Tuning the mean nearest-neighbour distance of GeTe (R3m) by share of Ge replaced by Sn

At which share of Ge replaced by Sn does GeTe (R3m) reach a mean nearest-neighbour distance of 2.837 Å, within 0.010 Å? We answer this with LDA calculations in GPAW. We can run at 0, 25, 50, 75 and 100 % only.

First, at 100 %: 3.103 Å. Since the opening run used a limiting setting and its value was too high, only one side is left to try. Running 50 % next gives 2.883 Å.

Going further in the same direction, 0 % returns 2.805 Å. Next, a linear estimate: about 21 %. The nearest available setting is 25 %, and it gives 2.840 Å. The target of 2.837 Å is thus met within the tolerance after four runs.